Biaxial strain in the (0001) plane needed for a given in-plane stress in ZnBeS2 (P3m1)

The aim is to find the biaxial strain in the (0001) plane at which ZnBeS2 (P3m1) has an in-plane stress of 4.6 GPa, within 0.5 GPa. Method: PBEsol in Quantum ESPRESSO. Calculations can be done at -3, -1.5, +1.5 and +3 % and at no other setting.

A run at -3 % yields -5.9 GPa. +1.5 % comes next, because more stretching needs more tensile stress and the value so far is too low. It gives 2.6 GPa. A linear estimate from the last two runs puts the target near +2.6 %. The closest setting, +3 %, gives 4.8 GPa. That result is close enough to 4.6 GPa. The search stops after three runs.